This section determines, by PBE calculations in the unnamed plane-wave code, the biaxial strain in the (0001) plane for which the mean nearest-neighbour distance of InGaZnO4 (R3m) is 2.0036 Å, within 0.0008 Å. Calculations can be carried out only at the following settings: -1.5, -0.75, 0, +0.75 and +1.5 %.

A first calculation at -0.75 % gives a value of 2.0053 Å. At this stage the result was too high. It is known that stretching a crystal usually moves its atoms apart. Accordingly, the search moved to -1.5 %, where the calculated value was 2.0014 Å. For -0.75 % the result was 2.0053 Å, the closest obtained to the target of 2.0036 Å. It nevertheless lies outside the tolerance, as does the result for the other neighbouring setting, and no setting between -1.5 % and -0.75 % is available. Linear interpolation between them gives about -1.08 %.